Calculations with bond-order, run in LAMMPS, are used to find the strain along [1-100] under uniaxial stress that brings the mean nearest-neighbour distance of Cd2TeSe (P3m1) to 2.6511 Å, allowing 0.0006 Å either way. The choice is limited, as the calculations can be carried out only at -3, -2, -1 and 0 %.

The opening run is made at 0 % and returns 2.6634 Å. Because stretching a crystal usually moves its atoms apart, a value that is too high points towards -2 %. Running that setting yields 2.6546 Å. A linear estimate from the last two runs points to roughly -2.8 %, so the next run is at -3 %, the nearest available, giving 2.6511 Å. That lies within the tolerance, and no further runs are needed.